This search examines 12 crystals that contain ruthenium for a density of states near the Fermi level of 0.57 states/eV per atom, with a tolerance of 0.04 states/eV per atom. Each candidate is calculated individually with LDA, using Quantum ESPRESSO 7.5. The geometries were taken from an earlier relaxation with PBEsol.

For all candidates, the mean atomic mass is available in advance, as shown below.

| candidate | structure | mean atomic mass (u) |
|---|---|---|
| NbRuO4 | Cmmm | 43.00 |
| RuB2 | P6_3/mmc | 40.90 |
| IrRuSiGe | Pmn2_1 | 98.50 |
| TiRuMo2N4 | P3m1 | 49.61 |
| TaRuN | P4/nmm | 98.68 |
| Ti2CuRu | P4mm | 65.09 |
| Co2NiRu | P4/mmm | 69.41 |
| Al2CoRu | Heusler | 53.49 |
| BaSrRu2O6 | Amm2 | 52.31 |
| CoRuSiGe | P4mm | 65.18 |
| MnNi2Pt3Ru2 | Cmmm | 119.96 |
| CuRuMo2 | P4mm | 89.13 |

The choice of candidates is guided by earlier results for crystals that contain ruthenium, in which a higher mean atomic mass mostly accompanies a higher density of states near the Fermi level. The first candidate is RuB2, with a calculated density of states near the Fermi level of 0.35 states/eV per atom. The value is below the target. A higher mean atomic mass is therefore sought, and Al2CoRu (53.49 u) is calculated next, giving 0.58 states/eV per atom. It is thus the crystal that was sought, and the search ends here.